Which of 16 crystals that contain silicon has a formation energy of -0.5323 eV/atom, within 0.1000 eV/atom? To answer this, the formation energy is calculated candidate by candidate at the r2SCAN level using the unnamed plane-wave code. The volume per atom of each candidate, known from earlier calculations, is listed below.

```
candidate    structure  volume per atom (Å³)
Co4IrSi10         C2/m                 13.02
WSiC2               Cm                 11.61
Pd2Si           I4/mmm                 15.32
HfSiGe2O8         Pmmm                  9.86
MgCo6Si2Ge4      P-6m2                 12.37
WSiGe             Fdd2                 14.21
FeCoSi4          Fd-3m                 12.61
Si3Sb4           Fd-3m                 26.17
Ni2PdPtSi4          Pm                 13.46
Si2SnC          Pmn2_1                 17.85
Si3GeSn2C4         R3m                 14.51
SiGe2Sn             Pm                 24.83
Si9SnC2             Cm                 16.80
HfSi2GeO8        I-4m2                 10.06
MgCo6Si6        P6/mmm                 11.61
Mg4Si3SnN8        P3m1                 11.53
```

In the case of crystals that contain silicon, earlier work shows that a larger volume per atom is largely associated with a higher formation energy, and the search is steered accordingly.

The first candidate, SiGe2Sn, gives a formation energy of 0.0744 eV/atom.

As this exceeds the target, a crystal with a smaller volume per atom is chosen next: Si2SnC, with 17.85 Å³, which gives 0.3144 eV/atom.

The calculation for Si2SnC runs against the rule of thumb, moving away from the target, so the volume per atom cannot be the only guide. We continue with the remaining candidates. With the value too high, a smaller volume per atom is sought, and Ni2PdPtSi4 (13.46 Å³) is selected. It returns -0.5306 eV/atom.

The target is met by Ni2PdPtSi4, at -0.5306 eV/atom, after three runs.